## The Poisson's ratio of GaAs (zinc blende) as a function of pressure

Target: a Poisson's ratio of 0.274 for GaAs (zinc blende), within 0.003. Setting: pressure. Method: PBEsol in Quantum ESPRESSO. Calculations are available only at 0, 1.5, 3 and 6 GPa.

The first run, at 1.5 GPa, gives 0.261.
Too low so far. With one run, the way is unclear. We test 3 GPa, which gives 0.273.
The tolerance is met, and the search ends here.